## TaNbO5 (Pm): matching a target in-plane stress by varying the biaxial strain in the (001) plane

The task was to set the biaxial strain in the (001) plane so that TaNbO5 (Pm) had an in-plane stress of −3.006 GPa, within 0.600 GPa. Calculations with PBEsol in VASP answered it. The answer had to come from runs at -1.5, -0.75, +0.75 and +1.5 %. Those were the only settings allowed.

A first run at +0.75 % came out at 3.477 GPa. More stretching needs more tensile stress. The value so far was too high, so this fixed the side to search. We ran −1.5 % and obtained −5.705 GPa. From the last two runs, a straight line gave about −0.84 %. We took −0.75 %, the closest available. It gave −3.135 GPa. This was within the tolerance. The search stopped.